Goal: find the biaxial strain in the (110) plane at which the strain normal to the plane of NaLaHf2O6 (I-42m) reaches -0.617 %, within 0.100 %. Calculated with r2SCAN in VASP. The available settings are -2, -1, +1 and +2 %. Nothing in between can be run.

Run 1, at -1 %, gives 0.588 %.

+2 % is next, because a crystal that is stretched in a plane usually gets thinner across it and the value so far is too high. It gives -1.105 %.

A line through the last two points hits the target near +1.1 %. Closest option is +1 %. Got -0.561 %.

This is within the tolerance of the target. The search ends.